At which share of Te replaced by S does the lattice parameter c of ZnCdTeSe (R3m) reach 20.66 Å, within 0.04 Å? Calculations with PBEsol in GPAW 26.7.0 answer this. The accessible settings are limited to 0, 33.3, 66.7 and 100 %.

First run: 66.7 %, with 20.37 Å. The result falls short of the target, and one run cannot show the way, so a run at 0 % follows. It yields 20.98 Å.

By a straight line through the last two results, the target lies at about 35 %. Run at the nearest setting, 33.3 %: 20.65 Å. The target 20.66 Å is met within the tolerance, which ends the search after three runs.